Among 11 crystals that contain potassium, we search for a formation energy of −2.8100 eV/atom, with a tolerance of 0.1000 eV/atom. The formation energy is calculated for one candidate after another, with PBEsol in SIESTA 5.4.2.

For each candidate, the volume per atom is already known from earlier calculations. The table shows these values.

<table>
<tr><th>candidate</th><th>structure</th><th>volume per atom (Å³)</th></tr>
<tr><td>K2MgZnF6</td><td>Fm-3m</td><td>13.13</td></tr>
<tr><td>KIn3</td><td>Fm-3m</td><td>27.91</td></tr>
<tr><td>KNaTa2O6</td><td>P4/mmm</td><td>12.45</td></tr>
<tr><td>K2NaP</td><td>P6_3mc</td><td>31.15</td></tr>
<tr><td>K2TaNbO6</td><td>Pm</td><td>12.71</td></tr>
<tr><td>KLaZr2O6</td><td>I-42m</td><td>13.69</td></tr>
<tr><td>K2NaNb3S9</td><td>P3m1</td><td>22.98</td></tr>
<tr><td>K4As3</td><td>Cmcm</td><td>32.41</td></tr>
<tr><td>KAu3Se2</td><td>P-3m1</td><td>25.93</td></tr>
<tr><td>KH2N</td><td>I-4</td><td>19.02</td></tr>
<tr><td>K2SnCl6</td><td>Fm-3m</td><td>26.37</td></tr>
</table>

For crystals that contain potassium, earlier results show that the volume per atom and the formation energy mostly rise together. So a larger volume per atom points to a higher formation energy. I chose candidates with this in mind. Our first candidate is K2NaNb3S9, with a calculated formation energy of −1.0417 eV/atom. This is too high. So we pick a crystal with a smaller volume per atom: KNaTa2O6, with 12.45 Å³. It gives −2.8365 eV/atom. This is within the tolerance. So this crystal is the one, found after two runs.